Which of the crystals of space group R-3m has the wanted density

We search 9 crystals of space group R-3m for one with a density of 7.23 g/cm³, within 0.50 g/cm³. One candidate at a time is calculated with PBEsol in ABINIT 10.8.3.

We already know the mean atomic mass of each candidate. These values are listed here.

| candidate | mean atomic mass (u) |
|---|---|
| MgO2 | 18.77 |
| Ti2C | 35.91 |
| As | 74.92 |
| CoIr | 125.58 |
| P | 30.97 |
| Nb2CN | 52.96 |
| CuAu | 130.26 |
| Bi | 208.98 |
| PtIr | 193.65 |

Among crystals of space group R-3m, a higher mean atomic mass mostly goes with a higher density, as earlier results show. We use this to choose among the candidates. The first calculation is for P and gives 3.35 g/cm³. To raise the result, we choose a higher mean atomic mass. The candidate As (74.92 u) gives 5.96 g/cm³. Too low. Following the rule of thumb, we pick CoIr, with a higher mean atomic mass of 125.58 u. The result is 16.83 g/cm³. The search stops after three runs without a result. According to the results so far and the guiding rule, the mean atomic mass of the wanted crystal should lie between 74.92 u and 125.58 u. No candidate left untried lies within this interval. The closest value came from As: 5.96 g/cm³.